This section asks which biaxial strain in the (001) plane gives Ni (fcc) a density of 9.014 g/cm³, within 0.009 g/cm³. Each run is a SevenNet-0 calculation in SevenNet 0.13.0. The choice is restricted to the settings -1.5, -0.75, 0, +0.75 and +1.5 %, since runs are possible at these values only.

A first calculation at 0 % yields 9.057 g/cm³. It is well established that stretching a crystal usually lowers its density. With the current value too high, the sensible next choice is +0.75 %, and it yields 9.012 g/cm³. That is within the tolerance, so the search stops here.